Using PBE in VASP, I looked for the pressure at which the lattice parameter c of CrReO6 (P4/mmm) equals 7.36 Å to within 0.01 Å. The settings available to me were limited to 0, 2.5, 5 and 10 GPa.

The first calculation, at 0 GPa, comes out at 7.42 Å. So far the value was too high. It is well established that pressure usually shortens the lattice parameters, so the next setting to try was 5 GPa, and it gave 7.36 Å. This is within the tolerance, so the search is over.